Our goal is a crystal with a minimum direct gap of 3.276 eV, within 0.100 eV, among 13 crystals that contain silicon. With PBE+D3(BJ) in GPAW, we calculate one candidate at a time until we find one. Before these calculations, all structures were relaxed with a different method, PBE.

The mean atomic mass of every candidate is known in advance and is given in the following table.

| candidate | structure | mean atomic mass (u) |
|---|---|---|
| MgSiN2 | R-3m | 20.10 |
| SnSiO4 | Cmmm | 35.13 |
| SiGePbN4 | Pm | 51.99 |
| SiS2 | I-42d | 30.74 |
| ZnSiO3 | R-3 | 28.29 |
| Si2GeO6 | C2 | 24.98 |
| Si2Ge3SnN8 | Pm | 36.06 |
| SiGeO4 | C222_1 | 27.45 |
| Si2GeO6 | C222 | 24.98 |
| SiGeN2O | Cc | 28.95 |
| Si2SnO6 | C222 | 30.10 |
| SiGeO4 | P-3m1 | 27.45 |
| SiSnC2 | P6_3mc | 42.70 |

Since earlier results for crystals that contain silicon show that those with a higher mean atomic mass mostly have a smaller minimum direct gap, we let the mean atomic mass guide our choice.

1. Our first choice is Si2Ge3SnN8. Its minimum direct gap is 2.088 eV.
2. Since we are below the target, the next candidate should have a lower mean atomic mass. We choose ZnSiO3, whose mean atomic mass is 28.29 u, and get 3.712 eV.
3. A straight line through the last two results puts the target at a mean atomic mass of about 30.38 u. Of the candidates left, Si2SnO6 is closest, at 30.10 u. It gives 3.190 eV.

With this result the search is over, because this crystal is the one being sought.